**Single layers: screening for a target ionisation energy**

The task is to find which of 10 single layers has an ionisation energy of 5.988 eV, within 0.070 eV. The ionisation energy is calculated for one candidate at a time with r2SCAN+D3(BJ) in VASP 6.6.1.

The band gap of each candidate is known from earlier calculations and is listed below.

```json
[
  {"candidate": "WMo2Se6", "band gap (eV)": 1.589},
  {"candidate": "AsPTe3", "band gap (eV)": 0.542},
  {"candidate": "YCl3", "band gap (eV)": 5.587},
  {"candidate": "ZrPbBr6", "band gap (eV)": 3.058},
  {"candidate": "Ga2SeS", "band gap (eV)": 2.680},
  {"candidate": "Pd3P2S8", "band gap (eV)": 2.105},
  {"candidate": "Hg4TeSO8", "band gap (eV)": 2.720},
  {"candidate": "HfSnSe2S2", "band gap (eV)": 0.297},
  {"candidate": "GeAs", "band gap (eV)": 1.803},
  {"candidate": "HfPtS4", "band gap (eV)": 1.128}
]
```

Earlier results for single layers show that those with a larger band gap mostly have a higher ionisation energy. This trend guides the choice of candidates here. Starting with YCl3, the result was 8.745 eV. Too high. Following the rule of thumb, Pd3P2S8 was chosen next for its smaller band gap of 2.105 eV, and it gave 6.729 eV. A linear estimate from the last two results placed the target at a band gap of about 0.825 eV. The nearest candidate left was AsPTe3 (0.542 eV), which gave 4.614 eV. Drawing a straight line through the previous two results pointed to a band gap of about 1.557 eV. Among those left, WMo2Se6 (1.589 eV) was closest. Its result was 5.472 eV. The straight line through the two latest results met the target at a band gap of about 2.219 eV, and GeAs, at 1.803 eV, was the nearest candidate left. It gave 5.484 eV. After five runs, no crystal meeting the condition has been found. The results and the search rule together place the band gap of the wanted crystal between 1.803 eV and 2.105 eV, a range that no remaining candidate occupies. Nearest to the target of 5.988 eV was GeAs, with 5.484 eV.